## Finding the biaxial strain in its plane at which ZrVSe4 (single layer) reaches a target film height

The film height of ZrVSe4 (single layer) depends on the biaxial strain in its plane. Using MACE-MPA-0 in MACE 0.3.16, we search for the setting that brings it to 3.16 Å, within 0.01 Å. Calculations can be carried out only at the following settings: 0, +1.2, +2.4 and +3.6 %.

The first run, at 0 %, gives 3.24 Å. An initial value above the target, obtained at the limit of the range, left settings on only one side to try. Next was +1.2 %: 3.20 Å.

The last two runs suggest, by a linear estimate, a setting of about +2.4 %. The closest one available is +2.4 %, and it yields 3.16 Å. With this value the target of 3.16 Å is met within the tolerance, and the search is finished.